**Screening of point defects in crystals that contain sulfur by change in volume per atom**

This entry records a search among 14 point defects in crystals that contain sulfur for one with a change in volume per atom of 1.4 %, to within 0.2 %. Candidates are calculated one after another using r2SCAN in the unnamed plane-wave code.

For each candidate, the distance to the site's neighbours is available from earlier work and is summarised here.

| candidate | crystal structure | defect | mean distance to neighbours (Å) |
|---|---|---|---|
| ZnCd6Se3S4 | R3m | Sb-doped, cell of 42 atoms | 2.7638 |
| Cu2SnS3 | Cc | 5.56% P | 2.3563 |
| SiS2 | I-42d | Bi-doped, cell of 48 atoms | 2.5861 |
| MnS | R-3m | As-doped, cell of 28 atoms | 2.5936 |
| Zn3Cd2Te2S3 | R3m | Cl-doped, cell of 40 atoms | 2.6908 |
| PtS | P4_2/m | Ag-doped, cell of 32 atoms | 2.4866 |
| InAgS2 | P3m1 | Si-doped, cell of 36 atoms | 2.1910 |
| Ir3S8 | R-3 | As-doped, cell of 33 atoms | 2.4071 |
| Cu2SiS3 | Cc | Fe-doped, cell of 36 atoms | 2.2661 |
| Cu3AsS4 | I-42m | Sb-doped, cell of 32 atoms | 2.5402 |
| Li2In2SeS3 | C2 | 12.5% Sn | 2.6157 |
| ZnCu2GeS4 | Pmn2_1 | Si-doped, cell of 32 atoms | 2.1544 |
| Co2NiS4 | I4_1/amd | Pb-doped, cell of 28 atoms | 2.5914 |
| Mg2AlAgS4 | I-42m | Fe-doped, cell of 64 atoms | 2.3583 |

The choice is guided by a trend seen in earlier results for point defects in crystals that contain sulfur: where the distance to the site's neighbours is larger, the change in volume per atom is mostly larger as well.

First, As-doped MnS was calculated, giving 0.3 %. The result falls short of the target. The next candidate is therefore Cl-doped Zn3Cd2Te2S3, whose distance to the site's neighbours is larger at 2.6908 Å. Its result was 0.0 %. The result for Cl-doped Zn3Cd2Te2S3 moved away from the target, contrary to the rule of thumb. The distance to the site's neighbours is evidently not the sole factor. The search continues. As the value is too low, the search moved to a larger distance to the site's neighbours, choosing Sb-doped ZnCd6Se3S4 (2.7638 Å). The calculation gave 1.6 %. The result matches the target of 1.4 %, so this is the crystal that was looked for. The search took three runs.